Which of 17 crystals that contain oxygen has a density of 5.73 g/cm³, within 0.10 g/cm³? To answer this, we calculate the density of one candidate after another with PBEsol in VASP.

We have at our disposal the mean atomic mass of each candidate, listed in the table below.

```
candidate          structure  mean atomic mass (u)
TiCo2PbO6                 R3                  46.9
MoSe3O12                P4mm                  32.8
Hf2SiGeO8               Cmmm                  48.8
BaWO3       cubic perovskite                  73.8
HfSnCO                   R3m                  81.3
CaHf2PbO6               Amm2                  70.0
Y2TaNbO8                Immm                  48.3
CrCo2CuO4               C2/m                  37.2
Ba2NbInO6             P4/mmm                  57.8
HfGeO4                  C2/m                  52.5
Ba2FeSnO6             P4/mmm                  54.5
Ca3MnReO7               I4mm                  39.4
ZrHf2V2O10               R3m                  47.3
HfSi3O8                 Immm                  32.6
BaFe2PbO6             P4/mmm                  55.2
Mg2Pd3O8              P6_3mc                  38.1
NbSbO4                  Pnna                  46.4
```

Among crystals that contain oxygen, a higher mean atomic mass has mostly gone together with a higher density in earlier results. We use this tendency to choose among the candidates. For TiCo2PbO6, the first candidate, the density is found to be 7.38 g/cm³. The result exceeds the target. We therefore turn to MoSe3O12, whose mean atomic mass is lower at 32.8 u, and obtain 3.83 g/cm³. Assuming a straight-line relation between the last two results, we arrive at a mean atomic mass of about 40.3 u. Taking Ca3MnReO7, at 39.4 u the nearest remaining, we find 5.53 g/cm³. As the result is too low, we proceed to NbSbO4, whose mean atomic mass of 46.4 u is higher. The calculation gives 5.70 g/cm³. The value is within the tolerance of the target, and this crystal is the one sought.